Matching a wanted longitudinal speed of sound within crystals that contain gallium

We search 12 crystals that contain gallium for a longitudinal speed of sound of 6.6 km/s, within 0.1 km/s, calculating one candidate after another with MACE-MPA-0 in MACE 0.3.16.

Earlier calculations provide the mean nearest-neighbour distance for every candidate, listed in the following table.

| candidate | mean nearest-neighbour distance (Å) |
|---|---|
| Al2Ga3InN6 (Cm) | 1.9415 |
| AlGaIn2O6 (Pm) | 1.9709 |
| AlGa4N5 (C2/m) | 2.0972 |
| GaTlAsP (Pmm2) | 2.4901 |
| LiGaSeS (P3m1) | 2.5713 |
| GaIn2AsP2 (P3m1) | 2.5035 |
| Sc3GaO (Pm-3m) | 2.3687 |
| Ga4SiGeSe2 (I-4) | 2.4443 |
| ScTaAlGa (Pmm2) | 2.8219 |
| Al2Ga4As5P (P1) | 2.4423 |
| GaIn3P4 (P-43m) | 2.4860 |
| Al2GaInS6 (R3) | 2.4099 |

The choice follows a trend seen for crystals that contain gallium. Earlier results show that a larger mean nearest-neighbour distance mostly comes with a lower longitudinal speed of sound.

The first candidate is Al2GaInS6, and its longitudinal speed of sound comes out as 5.8 km/s.

That is too low, so the next pick has a smaller mean nearest-neighbour distance: AlGa4N5, at 2.0972 Å. It gives 7.5 km/s.

That is too high, so the next pick has a larger mean nearest-neighbour distance: Sc3GaO, at 2.3687 Å. It gives 6.6 km/s.

The search stops with this crystal, since it is the one we were looking for.